## Search over biaxial strain in the (0001) plane for the target mean nearest-neighbour distance of In5Cl9 (R-3c)

At what biaxial strain in the (0001) plane does the mean nearest-neighbour distance of In5Cl9 (R-3c) reach 2.6596 Å, within 0.0006 Å? Calculations with PET-OMAD-S in UPET were used to find out. Calculations are available only at the following settings: -2.4, -1.2, 0, +1.2 and +2.4 %.

Starting from 0 %, the first result is 2.6516 Å.
That is too low, and one run alone does not show which way to move, so a second run was made at +1.2 %. It gives 2.6490 Å.
A straight line through the last two runs reaches the target at about -3.7 %. The nearest available setting is -2.4 %, which gives 2.6593 Å.
The search is finished: the result lies within the tolerance, reached in three runs.